### Matching a wanted band gap across crystals of space group Pnma

We search 8 crystals of space group Pnma for a band gap of 2.27 eV, allowing 0.30 eV. One candidate at a time is calculated with HSE06 in VASP 6.6.1. The geometries are those obtained by relaxing each crystal with PBEsol. For all candidates, the mean atomic mass is known in advance:

```json
[
  {"candidate": "CaCuBi", "mean atomic mass (u)": 104.2},
  {"candidate": "CaZrTe3", "mean atomic mass (u)": 102.8},
  {"candidate": "LaScO3", "mean atomic mass (u)": 46.4},
  {"candidate": "Al2SiO5", "mean atomic mass (u)": 20.3},
  {"candidate": "HfPdSi", "mean atomic mass (u)": 104.3},
  {"candidate": "BaF2", "mean atomic mass (u)": 58.4},
  {"candidate": "SrCaSn", "mean atomic mass (u)": 82.1},
  {"candidate": "AuAsS", "mean atomic mass (u)": 101.3}
]
```

Among crystals of space group Pnma, a higher mean atomic mass mostly goes with a smaller band gap, as earlier results show. The search uses this to pick candidates. The calculation for CaCuBi, the first candidate, gives 0.00 eV. The result is too low. With a lower mean atomic mass of 82.1 u, SrCaSn is next and gives 0.59 eV. This is too low, so the next candidate has a lower mean atomic mass: BaF2, at 58.4 u. It gives 9.19 eV. Outcome of the search: no crystal found. The guiding rule, applied to the data collected, narrows the mean atomic mass of the wanted crystal to the range from 58.4 u to 82.1 u. No candidate left untried has a mean atomic mass inside it. Closest so far: SrCaSn, at 0.59 eV.